Calculations with PBEsol in GPAW are used to find out at which biaxial strain in the (100) plane the density of RbBSe3 (P2_1/c) equals 4.13 g/cm³, to within 0.01 g/cm³. Calculations are possible at -0.8, 0, +0.8 and +1.6 %. Settings in between these values are not covered.

At 0 %, the first calculation gives 4.21 g/cm³. The current result is too high. Since stretching a crystal usually lowers its density, the next setting is chosen on the side that corrects this, which is +1.6 %. It gives 4.12 g/cm³.

This result is within the tolerance, so the search ends here. Interpolating the results gives about +1.422 % as the setting where exactly 4.13 g/cm³ would be reached.